The question addressed here is which strain along [0001] under uniaxial stress brings the volume per atom of SiC (wurtzite) to 10.33 Å³, to within 0.01 Å³, and it is answered by a series of r2SCAN calculations with VASP 6.6.1. Only the settings -1.5, -1, -0.5 and 0 % are admissible in the runs, which means that the search proceeds over these values alone.

The first run, at -1 %, gives 10.24 Å³.
As the current result is too low and stretching a crystal usually gives it more volume, the search continues on the side this indicates, with -0.5 %. That run gives 10.28 Å³.
A linear estimate based on the two latest runs puts the target near +0.13 %. Running at 0 %, the nearest available setting, we obtain 10.33 Å³.
That is close enough to the target, so the search stops at this point, having taken three runs.